## PtRu (WC type): finding the biaxial strain in the (11-20) plane that gives a chosen Fermi velocity

For PtRu (WC type), the aim is a Fermi velocity of 3.79 ×10⁵ m/s within 0.02 ×10⁵ m/s. The biaxial strain in the (11-20) plane is varied, and each setting is calculated with PBEsol in GPAW. The available settings for this search are -3, -1.5, 0, +1.5 and +3 %, so the answer has to be taken from these alone.

The first run, at -1.5 %, gives 3.69 ×10⁵ m/s. The first value is too low. A run at +1.5 % is needed to establish the direction, and it gives 3.56 ×10⁵ m/s. Based on a linear estimate through the last two runs, the target should lie at about -3.8 %. At -3 %, the nearest available setting, the result is 3.80 ×10⁵ m/s. That meets the target: at -3 %, the value is 3.80 ×10⁵ m/s.